The volume per atom of Zr2CS (P6_3/mmc) should come to 14.653 Å³, within 0.030 Å³. I searched for the pressure that does this, using PBEsol in VASP 6.6.1. Keep in mind that the settings are limited to 0, 2.5, 5 and 7.5 GPa.

At 0 GPa, the result was 15.047 Å³. The value is too high. From physics, pressure lowers the volume per atom. So the next run uses 5 GPa. The result is 14.658 Å³. This lies within the tolerance of the target. The search took two runs.